This section describes a search for the thickness of a hydrogen-capped film with (110) faces that brings the electron affinity of SiGe (zinc blende) to 2.88 eV, within a tolerance of 0.03 eV. All runs used PBE in GPAW. Only the settings 4, 6, 7.9 and 9.9 Å are accessible in these calculations.

At 6 Å, the first calculation yields 3.20 eV. Because the value is too high and one run gives no direction, we made a second run at 7.9 Å. This yields 3.35 eV. The last step went in the wrong direction, so the next run is on the other side, at 4 Å. It gives 2.88 eV. This value is close enough to the target of 2.88 eV, and no further runs are needed.

Each run mentioned in the text appears in the table below, arranged in the order of calculation.

| thickness (Å) | electron affinity (eV) |
|---|---|
| 6 | 3.20 |
| 7.9 | 3.35 |
| 4 | 2.88 |